### Search over biaxial strain in the (0001) plane for a target minimum direct gap of Si3Ge (P3m1)

For Si3Ge (P3m1), the question was at which biaxial strain in the (0001) plane its minimum direct gap would equal 0.43 eV, within 0.03 eV. It was answered with PBEsol calculations run in Quantum ESPRESSO 7.5. No runs were possible at settings other than -2.4, -1.2, 0, +1.2 and +2.4 %.

The first run, at 0 %, gave 0.62 eV.

The result lay above the target, and a second point was needed to find the direction. At +2.4 % the value was 0.25 eV.

A linear estimate from the last two runs put the target at about +1.2 %, so the next run was at +1.2 %, the closest setting available. It gave 0.43 eV.

The result matched the target of 0.43 eV within the tolerance, and no further runs were made.